Finding the share of Zn replaced by Mg that gives Zn2GeSnN4 (Pc) the wanted bulk modulus

Calculations with UPET 0.3.1 at the PET-OMat-S level are employed to determine the share of Zn replaced by Mg at which the bulk modulus of Zn2GeSnN4 (Pc) equals 128.17 GPa within 0.40 GPa. Only the settings 25, 50, 75 and 100 % are accessible to the calculations, which restricts the comparison to these points.

A calculation at 75 % provides the starting value of 131.70 GPa.

The result exceeds the target, but one run alone does not reveal which way to move, so a further calculation at 25 % follows and gives 136.64 GPa.

Since the last step led away from the target, the calculation is placed on the other side at 100 % and returns 128.12 GPa.

Since this meets the target of 128.17 GPa within the tolerance, the search ended here, having required three runs in all.